### Matching a chosen density of states near the Fermi level within a set of crystals that contain hydrogen

The question here is which of 11 crystals that contain hydrogen has a density of states near the Fermi level of 0.50 states/eV per atom, within 0.02 states/eV per atom. We calculate the density of states near the Fermi level one candidate at a time, with PBEsol in CP2K.

From earlier calculations, the mean nearest-neighbour distance of every candidate is already known:

\begin{tabular}{lrr}
\hline
candidate & structure & mean nearest-neighbour distance (Å) \\
\hline
Ti2HC & R-3m & 2.1157 \\
TiH2 & fluorite & 1.8991 \\
TiMoH & Amm2 & 1.9177 \\
Ag2H & CdI2 type & 2.1214 \\
Li4BiH4 & I4/m & 1.9672 \\
MnInH3 & R3m & 1.8433 \\
NbH & I4/mmm & 1.9336 \\
Zr2HC & R-3m & 2.3046 \\
SrMgH4 & P4/mmm & 2.2208 \\
Cr2HF & P-4m2 & 1.8230 \\
TaVH & Cm & 1.8248 \\
\hline
\end{tabular}

Among crystals that contain hydrogen, a larger mean nearest-neighbour distance has mostly gone with a lower density of states near the Fermi level in earlier results, and the search uses this to choose candidates. To begin, we calculate TiH2 and obtain 0.56 states/eV per atom. Above target. Going to a larger mean nearest-neighbour distance, we calculate NbH (1.9336 Å) and get 0.50 states/eV per atom. The result lies within the tolerance, which makes this crystal the answer.